At what share of N replaced by As does ScAlIn4N6 (P3m1) have a lattice parameter c of 20.85 Å, within 0.20 Å? PBEsol runs in the unnamed code are used to find out. The available settings are 0, 33.3, 66.7, 83.3 and 100 %, and nothing in between can be run.

At 66.7 %, the first result is 19.62 Å. The value falls short of the target. To find the direction, a second run is made at 33.3 %. Result: 18.93 Å. That moved away from the target. On the other side, at 83.3 %, the value is 20.33 Å. Right direction, too short a step. Moving on to 100 % gives 20.92 Å. With 20.92 Å, the run at 100 % meets the target. This took four runs in all. Exactly 20.85 Å lies at about 98.0 %, interpolating between runs.